This memo records a search among 8 crystals that contain iodine for a band gap of 1.94 eV within 0.08 eV, calculating one candidate at a time with PBE+D3(BJ) in VASP.

For each candidate, volume per atom is already available from earlier calculations:

```json
[
  {"candidate": "CdPbI4", "structure": "R-3m", "volume per atom (Å³)": 38.4},
  {"candidate": "CdSnSbI", "structure": "Pmmn", "volume per atom (Å³)": 30.0},
  {"candidate": "VI2", "structure": "CdI2 type", "volume per atom (Å³)": 30.7},
  {"candidate": "ScBiPI", "structure": "P3m1", "volume per atom (Å³)": 26.9},
  {"candidate": "MoPI", "structure": "P-6m2", "volume per atom (Å³)": 19.7},
  {"candidate": "CuAuIBr", "structure": "P3m1", "volume per atom (Å³)": 25.7},
  {"candidate": "ScI3", "structure": "P-31m", "volume per atom (Å³)": 37.0},
  {"candidate": "PtPI", "structure": "P3m1", "volume per atom (Å³)": 21.1}
]
```

The choice of candidate follows a trend seen in earlier results for crystals that contain iodine. There, a larger volume per atom mostly comes with a larger band gap. Starting with MoPI, the calculated band gap is 0.00 eV. To raise the value, a crystal with a larger volume per atom is taken: ScI3, at 37.0 Å³. Its result is 1.92 eV. This crystal meets the target of 1.94 eV within tolerance. The search ends after two runs.